Using BLYP+D3(BJ) in SIESTA 5.4.2, we determine at which pressure the band gap of H4C4NO (C2/c) comes to 2.39 eV, within 0.01 eV. The crystal structures were relaxed beforehand with r2SCAN+D3(BJ), a different method from the one used for the values here. The data set covers the settings 0, 1.5, 3 and 4.5 GPa and no others.

We begin at 0 GPa, where the calculation gives 2.50 eV. The search began at one boundary of the settings, where the value proved too high. Moving to the only side left, it tries 1.5 GPa and finds 2.39 eV. This is close enough to 2.39 eV to stop, after two runs in total.